The question here is at which pressure the density of ZrHfGe2O8 (I-4) reaches 7.062 g/cm³, within 0.020 g/cm³. Calculations with PET-OMat-S in UPET are used to answer it. Only the settings 0, 2.5, 5 and 10 GPa were available for the runs.

A first run is made at 2.5 GPa and gives 7.138 g/cm³.

It is known that pressure raises the density. With the present value too high, the next run therefore uses 0 GPa, which yields 7.055 g/cm³.

Since this result is close enough to the target of 7.062 g/cm³, the search ends.

Between the runs, interpolation places exactly 7.062 g/cm³ at about 0.21 GPa.